Searching crystals that contain nitrogen for a target mean nearest-neighbour distance

Among 12 crystals that contain nitrogen, one with a mean nearest-neighbour distance of 1.92 Å is sought. The tolerance is 0.02 Å. Candidates are calculated one after the other with LDA in CP2K.

The table below gives the known mean atomic mass of each candidate.

| candidate | structure | mean atomic mass (u) |
|---|---|---|
| Sn3N4 | I-43d | 59 |
| Mg4SbI2N | I-4m2 | 61 |
| YAlGa3In3N8 | Pm | 49 |
| Y2ScAlN4 | P4mm | 38 |
| GaInN2 | P-4m2 | 53 |
| ZrPbAsN | P3m1 | 97 |
| ScAl2InN4 | Pm | 34 |
| YScIn2N4 | R-3m | 52 |
| Al3In2BN6 | Cm | 34 |
| AlGaSbN | R3m | 58 |
| Al8Sb3As4N | P3m1 | 56 |
| Al2InN3 | I4/mmm | 35 |

Among crystals that contain nitrogen, a higher mean atomic mass mostly goes with a larger mean nearest-neighbour distance. Earlier results show this. The choice of candidate follows from it.

1. The search starts with Y2ScAlN4. The result is 2.10 Å.
2. Too high. The next pick is ScAl2InN4, whose mean atomic mass is lower, at 34 u. The result is 1.93 Å.

The match is found. The search ends here, after two runs.